This search concerns Ta2W2MoN5 (P3m1). We want its volume per atom to come to 10.538 Å³, within 0.020 Å³, by choosing the biaxial strain in the (0001) plane. Each setting is calculated with PBEsol in VASP 6.6.1. The runs are limited to 0, +0.8, +1.6 and +2.4 %.

At 0 %, the first run gives 10.291 Å³. The result so far is too low. We know that stretching a crystal usually gives it more volume. So the next run uses +0.8 %. It gives 10.407 Å³.

Draw a straight line through the last two results. It meets the target near +1.70 %. The closest setting we can use is +1.6 %, which gives 10.525 Å³. The result agrees with 10.538 Å³ within the tolerance. The search ends after three runs.